Screening films that contain carbon for a required band gap

We look among 11 films that contain carbon for one with a band gap of 3.292 eV, to within 0.200 eV. Each candidate is calculated separately with r2SCAN+D3(BJ)-ATM in the unnamed code. From earlier calculations, the mean nearest-neighbour distance of each candidate is already known:

| candidate | crystal structure | film | mean nearest-neighbour distance (Å) |
|---|---|---|---|
| ZrZnAgC2(100) | I-4m2 | 8.1 Å | 2.097 |
| ZrTiC2(110) | P4/mmm | 6.8 Å | 2.196 |
| HfTaNbC3(110) | I4mm | 9.0 Å | 2.160 |
| KSrCO3F(11-20) | P-6m2 | 13.1 Å | 1.819 |
| KCaCO3F(11-20) | P-6m2 | 7.7 Å | 1.762 |
| Ti2CN(11-20) | R-3m | 4.5 Å | 2.079 |
| Na5LiC6(010) | Imm2 | 18.2 Å | 1.876 |
| CsCSN(100) | Pnma | 12.3 Å | 1.786 |
| Si2GeSnC2(11-20) | P3m1 | 7.1 Å | 1.964 |
| Hf2CN4(10-11) | P-3m1 | 8.5 Å | 1.705 |
| Ti3MoSi2C6(100) | C2 | 9.7 Å | 1.897 |

For films that contain carbon, previous results indicate that the band gap mostly falls as the mean nearest-neighbour distance rises: a larger mean nearest-neighbour distance tends to mean a smaller band gap. The choice of candidate follows this trend.

We start with ZrTiC2(110). It gives 0.000 eV. Since the value is too low, the next choice is Si2GeSnC2(11-20), whose mean nearest-neighbour distance of 1.964 Å is smaller. It yields 0.324 eV. The result falls short, so we pick Hf2CN4(10-11), with a smaller mean nearest-neighbour distance of 1.705 Å. Its result is 3.175 eV. This crystal meets the target of 3.292 eV within the tolerance, so it is the one we were looking for, found after three runs.